Which biaxial strain in the (0001) plane gives MgZnO2 (P3m1) the wanted mean nearest-neighbour distance

The target is a mean nearest-neighbour distance of 2.0188 Å for MgZnO2 (P3m1), within 0.0020 Å, and the setting to find is the biaxial strain in the (0001) plane. The runs used PET-OMat-S in UPET 0.3.1. Runs are possible only at -1.5, 0, +1.5 and +3 %.

At 0 %, the first run gives 1.9975 Å. The value so far is too low. Since stretching a crystal usually moves its atoms apart, the next run was +3 %, which gave 2.0191 Å. So the setting is +3 %: it gives 2.0191 Å, close enough to 2.0188 Å. By interpolation, the exact target of 2.0188 Å lies at about +2.96 %.